This entry determines the biaxial strain in the (0001) plane at which the volume per atom of LaYAl2O6 (R32) reaches 10.233 Å³, within 0.030 Å³, using PBEsol calculations in GPAW. Runs exist for -2, -1, 0, +1 and +2 % only.

A first calculation at 0 % returns 10.524 Å³.

It is known that stretching a crystal usually gives it more volume. With the current value too high, the next run uses -2 % and yields 10.217 Å³.

With that, the result lies within the tolerance, and the search stops after two runs.

An exact value of 10.233 Å³ corresponds, by interpolation, to about -1.90 %.